Which of 8 crystals that contain aluminium has a shear modulus of 24.63 GPa, within 2.00 GPa? To find out, we run MACE-MPA-0+D3(BJ) calculations in MACE, one candidate per run.

From earlier calculations we already know the volume per atom of each candidate:

```
candidate       structure  volume per atom (Å³)
Al2Ga2InSb5           R3m                  29.9
AlGaSe3               R32                  20.7
Al5GaAs4P2             Cm                  21.8
AlIn3O6                R3                  11.7
Zn3AlGa2Tl3O12         Cm                  12.4
Al4Ga4PN7              Cm                  12.0
Sc3Al2Ga2InO12         R3                  10.4
Zn2AlGaIn2O8          R3m                  11.7
```

Earlier results for crystals that contain aluminium show that those with a larger volume per atom mostly have a lower shear modulus, so we use that to choose.

1. The first candidate is Sc3Al2Ga2InO12, and it gives 88.34 GPa.
2. The result exceeds the target, and the search turns to a larger volume per atom. The choice is Al2Ga2InSb5, at 29.9 Å³, which yields 23.07 GPa.

This is the crystal that meets 24.63 GPa, and we stop.